At which pressure does the band gap of TaAlGe2O6 (Fm-3m) reach 1.945 eV, within 0.005 eV? Calculations with PBE in SIESTA answer this. Runs can be performed at 0, 2, 4, 6 and 8 GPa and at no other setting.

The search begins at 8 GPa, giving 2.042 eV. Since the first run, at an extreme setting, came out too high, only the settings on one side remain. Setting 6 GPa follows and gives 2.031 eV. The change went the right way but not far enough. At 4 GPa, further on, the result is 2.003 eV. A straight line through the last two runs reaches the target at about −0.1 GPa. The nearest available setting, 0 GPa, gives 1.946 eV. At 0 GPa, 1.946 eV meets the target of 1.945 eV, after four runs.